The task is to find, among 11 crystals that contain manganese, a crystal whose volume per atom is 11.4 Å³ within 0.4 Å³. Calculations with PET-OMat-S in UPET 0.3.1 treat one candidate after another. Below, the mean atomic mass is listed for each candidate. These values are already known.

| candidate | mean atomic mass (u) |
|---|---|
| Y2TiMnO6 (P2_1/m) | 37.66 |
| PrMnSO2 (P4/mmm) | 51.98 |
| MnFeCo2 (Cmm2) | 57.16 |
| VMnSbAs (P3m1) | 75.64 |
| Mn2Ni3Ir3 (P4mm) | 107.83 |
| MnFeNi (Cm) | 56.49 |
| SrMnFeBiO6 (R3) | 50.34 |
| LiMnSb2 (P4/nmm) | 76.35 |
| MnCd3Te4 (P-43m) | 112.82 |
| Ca2MnCuO6 (P4/mmm) | 29.46 |
| La4Mn3FeSi4 (Pmm2) | 74.05 |

The choice of candidate follows a pattern seen earlier for crystals that contain manganese. Where the mean atomic mass is higher, the volume per atom is mostly larger as well.

Starting with Y2TiMnO6, we obtain a volume per atom of 12.0 Å³.

This is too high, so a crystal with a lower mean atomic mass is next: Ca2MnCuO6, with 29.46 u. It gives 11.1 Å³.

This result lies within the tolerance, which identifies the crystal being searched for.